Thickness of a film with (100) faces and the mean nearest-neighbour distance of NbW (Cmmm)

This part of the data set records a search for the thickness of a film with (100) faces that brings the mean nearest-neighbour distance of NbW (Cmmm) to 2.75 Å, to within 0.01 Å, using calculations with MACE-MPA-0 in MACE. Runs can be carried out at 6.4, 8, 9.6 and 11.2 Å and at no other settings.

Starting at 8 Å, the value obtained is 2.72 Å.

The value is below the target. Since one run alone does not tell in which direction to go, a second one follows at 6.4 Å, giving 2.71 Å.

The result moved in the wrong direction, so the next calculation is placed on the opposite side, at 11.2 Å. It gives 2.75 Å.

The result falls within the tolerance around the target 2.75 Å, which ended the search after three runs.